Setting pressure to reach a chosen lattice parameter a in TiCrN2 (R-3m)

This brief records a search for the pressure that brings the lattice parameter a of TiCrN2 (R-3m) to 2.9665 Å, to within 0.0009 Å, using PBEsol as implemented in VASP 6.6.1. The runs were restricted to 0, 1.5, 3, 4.5 and 6 GPa, and no other settings can be evaluated.

At 0 GPa, the initial calculation yields 2.9791 Å.

At this stage the result is too high. It is known that pressure usually shortens the lattice parameters. The search therefore moves to 1.5 GPa, where the value is 2.9747 Å.

A linear estimate from the last two results places the target near 4.3 GPa. At 4.5 GPa, the closest setting available, the value is 2.9660 Å.

This lies within the tolerance, and the search ends here.